Using the unnamed code with PBEsol, I determine at which strain along [100] under uniaxial stress the volume per atom of TiNbSi4 (F222) is 14.24 Å³, to within 0.02 Å³. I can run the calculations only at the following settings: -1.6, -0.8, 0, +0.8 and +1.6 %.

My first calculation is at 0 %, with a result of 14.09 Å³.

The result so far is too low. Since stretching a crystal usually gives it more volume, I move to +0.8 %, which gives 14.17 Å³.

The linear estimate from the last two runs is about +1.50 %. The closest setting is +1.6 %. It gives 14.25 Å³.

That meets the target of 14.24 Å³ within the tolerance, and the search ends after three runs.